This part looks for the strain along [100] under uniaxial stress that gives CrFeB8 (P2/m) a volume per atom of 7.193 Å³, within 0.010 Å³. All runs use PBEsol in VASP. The workflow supports runs at -3, -1.5, 0, +1.5 and +3 % and at no other settings.

At 0 %, the first run gives 7.148 Å³. With the value too low at this point, the physics helps: stretching a crystal usually gives it more volume. Following that, the next setting is +3 %, which gave 7.286 Å³. A linear estimate based on the last two runs gives about +1.0 %. The closest available choice is +1.5 %, which yields 7.219 Å³. Between 0 % and +1.5 % the result crosses the target of 7.193 Å³, but there is no setting between them to try, and neither result is within the tolerance. The best we have is +1.5 %, at 7.219 Å³. A linear estimate puts the crossing near +1.0 %.